Search among crystals of space group P2/c for a target band gap

We searched 9 crystals of space group P2/c for one with a band gap of 3.805 eV (within 0.100 eV). Candidates were calculated one after another with PBEsol in CP2K 2026.2. The structures used here had been relaxed beforehand with PBE. The table below gives the known mean atomic mass of each candidate.

| candidate | mean atomic mass (u) |
|---|---|
| ScTaO4 | 48 |
| YTaO4 | 56 |
| ZnSeO4 | 35 |
| ZnWO4 | 52 |
| LaTaO4 | 64 |
| LuNbO4 | 55 |
| ZnTeO4 | 43 |
| MgWO4 | 45 |
| LuTaO4 | 70 |

Earlier results had shown that, for crystals of space group P2/c, the mean atomic mass and band gap mostly rise together, a higher mean atomic mass going with a larger band gap. This informed the choice.

First calculated was ZnTeO4, with a band gap of 0.413 eV. Too low. The next candidate, LaTaO4, had a higher mean atomic mass of 64 u and came out at 3.869 eV. The result was within the tolerance, and the search ended with this crystal.